To find where the band gap of MgO (P6_3/mmc) equals 5.027 eV within 0.008 eV, we vary the biaxial strain in the (11-20) plane and calculate each setting with HSE06@PBE in GPAW 26.7.0. Before these calculations, the crystal structures are relaxed with PBE. We compute this quantity only at -2.4, -1.6, -0.8 and 0 %.

The first run, at 0 %, gives 4.867 eV. Because the first run sits at an extreme setting and its value falls short of the target, every remaining candidate lies on one side. The next run uses -1.6 % and yields 4.973 eV. Drawing a straight line through the two latest results places the target at about -2.42 %. At the nearest setting, -2.4 %, we find 5.026 eV. The result meets the tolerance, and no further runs are needed.

We summarize all of these runs below, in the order in which they were made.

| strain (%) | band gap (eV) |
|---|---|
| 0 | 4.867 |
| -1.6 | 4.973 |
| -2.4 | 5.026 |